Locating the pressure at which Cs2LiLaCl6 (Fm-3m) reached the desired mean nearest-neighbour distance

The search concerned Cs2LiLaCl6 (Fm-3m): at which pressure would its mean nearest-neighbour distance be 2.89 Å, within 0.01 Å? It was carried out with PBE in Quantum ESPRESSO. No settings other than 0, 1, 2, 3 and 4 GPa could be used for the runs.

A first run was made at 3 GPa. It gave 2.75 Å. Because pressure usually brings the atoms closer together, and the value up to this point was too low, 2 GPa was taken as the next setting. It yielded 2.79 Å. A straight line through the two most recent runs met the target at roughly -0.5 GPa. Since 0 GPa was the nearest available setting, it was taken next. It gave 2.89 Å. Since the value was within the tolerance, the search concluded, having required three runs in all.